**Crystals that contain selenium: selection by maximum zone-centre phonon frequency without LO shift**

For 12 crystals that contain selenium, the question is which one reaches a maximum zone-centre phonon frequency without LO shift of 208.8 cm⁻¹ within 5.0 cm⁻¹. One candidate after another is calculated with PBEsol, using VASP.

The table below gives the mean atomic mass of each candidate, which is available in advance.

| candidate | mean atomic mass (u) |
|---|---|
| MgZn3Se4 (Cm) | 67.0 |
| Bi4Se3 (R-3m) | 153.3 |
| NaScSe2 (R-3m) | 56.5 |
| CdSe4S (Pmn2_1) | 76.7 |
| MgCd2Se3 (P3m1) | 81.0 |
| Zn4CdSe3S2 (I-4m2) | 67.5 |
| Mg3Zn2CdSe6 (P3m1) | 65.8 |
| Mg5Se4S (Immm) | 46.9 |
| HgSe (P3_221) | 139.8 |
| Zn3HgTe2Se2 (P3m1) | 101.2 |
| Cd4Te2SeS (P-42m) | 102.0 |
| Mg3PbSe4 (P-43m) | 74.5 |

Guided by earlier results for crystals that contain selenium, in which a higher mean atomic mass mostly came with a lower maximum zone-centre phonon frequency without LO shift, the search picks its candidates accordingly.

1. The first candidate is Zn3HgTe2Se2, with a calculated maximum zone-centre phonon frequency without LO shift of 219.8 cm⁻¹.
2. Since the result exceeds the target, the next candidate is Cd4Te2SeS, with a higher mean atomic mass of 102.0 u. Its result is 243.2 cm⁻¹.
3. For Cd4Te2SeS, the result departs from the target instead of approaching it, so the mean atomic mass alone does not decide the outcome. The search goes on. Since the result exceeds the target, the next candidate is HgSe, with a higher mean atomic mass of 139.8 u. Its result is 209.9 cm⁻¹.

This crystal is therefore the one sought, and the search ends.